# Crystals of the Cu3Au type: matching a target volume per atom

Target: a volume per atom of 19.31 Å³, within 0.30 Å³. The candidates are 12 crystals of the Cu3Au type. Their volume per atom is calculated one by one with SevenNet-0 in SevenNet. For all candidates, the mean atomic mass is known in advance. The values follow.

```
candidate,mean atomic mass (u)
InAg3,110
NiPt3,161
Ni3Sb,74
Cu3Sn,77
CoRh3,92
NiMo3,87
LuIn3,130
Co3Pd,71
FeCo3,58
TaCd3,130
ZrRh3,100
YAl3,42
```

Among crystals of the Cu3Au type, a higher mean atomic mass mostly goes with a larger volume per atom. Earlier results show this. The choice of candidate follows from it.

First candidate: LuIn3. The calculation gives 24.61 Å³. That is too high. The next candidate has a lower mean atomic mass. It is NiMo3, with a mean atomic mass of 87 u. It gives 14.75 Å³. A straight line through the last two results puts the target at a mean atomic mass of about 107 u. Of the remaining candidates, InAg3 comes nearest, at 110 u. It gives 19.03 Å³. This crystal is the one sought. The search ends.